In this section I try to find which of 10 crystals of space group I-4m2 that contain sulfur has a formation energy of -0.3457 eV/atom to within 0.0200 eV/atom, calculating the formation energy of one candidate after another with PBEsol in SIESTA.

Earlier calculations provide the volume per atom of all the candidates, and these values are collected in the following table.

| candidate | volume per atom (Å³) |
|---|---|
| Zn2Cd3TeS4 | 24.32 |
| Zn5SeS4 | 20.22 |
| GeBi2S4 | 24.38 |
| In4Te2SeS | 26.91 |
| Pb5SeS4 | 36.54 |
| Mg7Se2S5 | 24.08 |
| Mg2Cd3TeS4 | 25.79 |
| In2GeS4 | 21.49 |
| Hg7Se2S5 | 26.66 |
| Cd3TeS2 | 28.01 |

Previous results for crystals of space group I-4m2 that contain sulfur reveal a tendency for a larger volume per atom to accompany a higher formation energy, and the candidates were chosen with this in mind.

1. The first calculation was done for Mg2Cd3TeS4, and the result is -0.8824 eV/atom.
2. As this is too low, a crystal with a larger volume per atom was needed, so Pb5SeS4 (volume per atom of 36.54 Å³) came next and gave -0.3447 eV/atom.

This meets the target of -0.3457 eV/atom within the tolerance, so the search ends with this crystal after two runs.